## Searching crystals of two elements for a target maximum zone-centre phonon frequency without LO shift

Search over 13 crystals of two elements for a maximum zone-centre phonon frequency without LO shift of 556 cm⁻¹, within 20 cm⁻¹. One GFN1-xTB calculation per candidate, run in tblite.

The mean atomic mass is already known for every candidate:

| candidate | mean atomic mass (u) |
|---|---|
| GeSn (zinc blende) | 96 |
| SiGe (Pmna) | 50 |
| SiGe (P2_1/m) | 50 |
| Si5Sn3 (R3m) | 62 |
| BP (zinc blende) | 21 |
| GeC (P6_3mc) | 42 |
| Si5Ge (I-4m2) | 36 |
| Si3Sn (R-3m) | 51 |
| GeC (wurtzite) | 42 |
| Ge9Pb (Imm2) | 86 |
| CuCl (wurtzite) | 49 |
| VC (rock salt) | 31 |
| Si5Ge3 (Cmm2) | 45 |

For crystals of two elements, earlier results link mean atomic mass and maximum zone-centre phonon frequency without LO shift: where the mean atomic mass is higher, the maximum zone-centre phonon frequency without LO shift is mostly lower. This sets the order of the search. Starting with GeC (P6_3mc): 685 cm⁻¹. Too high, so a crystal with a higher mean atomic mass is next: Si3Sn (mean atomic mass 51 u). It gives 544 cm⁻¹. That is within the tolerance around the target of 556 cm⁻¹, so this crystal is the answer. The search took two runs.